Crystals that contain gallium: locating a crystal with a prescribed mean nearest-neighbour distance

Among 14 crystals that contain gallium, the aim was to find one with a mean nearest-neighbour distance of 2.46 Å within 0.03 Å. The mean nearest-neighbour distance was calculated for one candidate at a time with optB88-vdW in CP2K.

The mean atomic mass was already known for every candidate and is listed below.

```
candidate           mean atomic mass (u)
Al2GaInSe6 (R3)                     71.2
Al3GaIn2Sb6 (Cm)                    92.6
GaInN2 (P3m1)                       53.1
Sc3GaO6 (R3)                        30.1
GaIn3As4 (P-43m)                    89.2
ZrGa3 (I4/mmm)                      75.1
Sr2Zr2GaIr4 (C2/m)                 132.9
Na2GaInS4 (I-4)                     44.8
NbGaSe2S2 (Pm)                      64.1
AlGa4N5 (I-4m2)                     37.6
AlGaO3 (R3c)                        28.9
Al2GaP3 (I-4m2)                     36.1
LaGaPd2Sb (P4/nmm)                 108.6
Al5Ga2As6P (Cm)                     53.9
```

The choice was guided by earlier results for crystals that contain gallium, in which a higher mean atomic mass mostly went with a larger mean nearest-neighbour distance.

The first candidate was GaInN2, for which the mean nearest-neighbour distance came out as 2.03 Å.

The next candidate, Al3GaIn2Sb6, was chosen for its higher mean atomic mass of 92.6 u, because the previous value was too low. It gave 2.73 Å.

A straight line through the last two results placed the target at a mean atomic mass of about 77.4 u. Of the remaining candidates, ZrGa3 came closest (75.1 u) and gave 2.78 Å.

The result of ZrGa3 did not follow the expected trend and moved away from the target. This indicated that the mean atomic mass did not account for everything, and the search proceeded. As the last result was too high, the search moved to a lower mean atomic mass and took Al5Ga2As6P (53.9 u), giving 2.45 Å.

The calculation for Al5Ga2As6P gave 2.45 Å, which met the target of 2.46 Å.